The aim is to find the pressure at which Fe2Ni (I4/mmm) has a density of 8.648 g/cm³, to within 0.010 g/cm³. Each run uses WC in SIESTA 5.4.2. Calculations are available only at 0, 1.5, 3 and 4.5 GPa.

The search begins at 0 GPa, which gives 8.577 g/cm³.

So far the result is too low. It is known that pressure raises the density. The search therefore moves to 1.5 GPa, which gives 8.641 g/cm³.

The target was 8.648 g/cm³. This result is within the tolerance, so no further run is needed.